At what strain along [100] under uniaxial stress does the volume per atom of IrCS4 (P2_1/c) reach 17.883 Å³, within 0.020 Å³? Calculations with PBEsol in CP2K answer this question. Only the settings -1.5, -0.75, 0, +0.75 and +1.5 % can be computed.

The search starts at 0 %, where the value is 17.661 Å³. The value so far is too low. It is known that stretching a crystal usually gives it more volume. The next setting is therefore +1.5 %, on the side this points to. It gives 17.872 Å³. This value is close enough to the target of 17.883 Å³. No further run is needed.